### Volume per atom of Ga2TeS2 (I4_1md) as a function of strain along [100] under uniaxial stress

This search uses WC in GPAW 26.7.0 to find out at which strain along [100] under uniaxial stress the volume per atom of Ga2TeS2 (I4_1md) comes to 25.523 Å³, within 0.050 Å³. For this, the options are -3, -1.5, 0, +1.5 and +3 %, with nothing outside that list.

The search opens with a run at 0 %. The result is 25.407 Å³. So far the result is too low, and stretching a crystal usually gives it more volume. That points to +3 %, and the run there gives 25.867 Å³. One result is on each side of the target, at 0 % and +3 %. The run at +1.5 % in between comes out at 25.637 Å³. This one has no exact answer. 0 % and +1.5 % sit next to each other and their results enclose 25.523 Å³, but both are outside the tolerance. +1.5 % gives the closest value, 25.637 Å³. Drawing a straight line between the two results, the target would be reached at around +0.8 %.